Which of 12 crystals of two elements has a mean nearest-neighbour distance of 2.9208 Å, within 0.0400 Å? To find out, we calculate the mean nearest-neighbour distance for one candidate after another with rev-vdW-DF2 in VASP 6.6.1.

For guidance, the table below gives the known mean atomic mass of each candidate.

| candidate | mean atomic mass (u) |
|---|---|
| NbTe2 (R3m) | 116 |
| ScS (NiAs type) | 39 |
| ZrCl4 (P2/c) | 47 |
| BaSe (rock salt) | 108 |
| CoO2 (Fmmm) | 30 |
| ZrTe5 (Cmcm) | 122 |
| TaN (NiAs type) | 97 |
| SnC (P3m1) | 65 |
| SnS (rock salt) | 75 |
| InTe (P6_3/mmc) | 121 |
| HgCl2 (fluorite) | 90 |
| HfO2 (I4/m) | 70 |

To pick candidates, we rely on what earlier results for crystals of two elements show: those with a higher mean atomic mass mostly also have a larger mean nearest-neighbour distance.

The search begins with ScS, at 2.6151 Å. Below target. The next choice is HfO2, with a higher mean atomic mass of 70 u. Its result is 1.9806 Å. For HfO2 the result went away from the target despite its mean atomic mass, a reminder that the rule of thumb is only rough. The search continues. Because the result is too low, we choose ZrTe5 next, whose mean atomic mass of 122 u is higher. Its value is 2.9100 Å. This is the crystal we were looking for, so the search ends here, after three runs.